Using tblite 0.8.0 with GFN1-xTB, the search determines the biaxial strain in the (0001) plane at which the density of WSe2 (P6_3/mmc) equals 10.35 g/cm³, within a tolerance of 0.04 g/cm³. The available settings are -3.6, -2.4, -1.2 and 0 %, and runs at any other setting are not possible.

At 0 %, the starting point, the result is 10.04 g/cm³. The value obtained so far is too low. Because stretching a crystal usually lowers its density, the search moves to −2.4 %, which gives 10.47 g/cm³. A linear estimate based on the last two runs gives about −1.7 %, and the run at the nearest available setting, −1.2 %, results in 10.25 g/cm³. Between −2.4 % and −1.2 %, two neighbouring settings, the result crosses the target of 10.35 g/cm³, although neither run lands within the tolerance. The workflow reports −1.2 % as the closest, with 10.25 g/cm³, and notes that interpolating linearly between the two results gives about −1.7 %.

The following table gathers the runs from the preceding steps, kept in the order in which they were made.

<table>
<tr><th>strain (%)</th><th>density (g/cm³)</th></tr>
<tr><td>0</td><td>10.04</td></tr>
<tr><td>−2.4</td><td>10.47</td></tr>
<tr><td>−1.2</td><td>10.25</td></tr>
</table>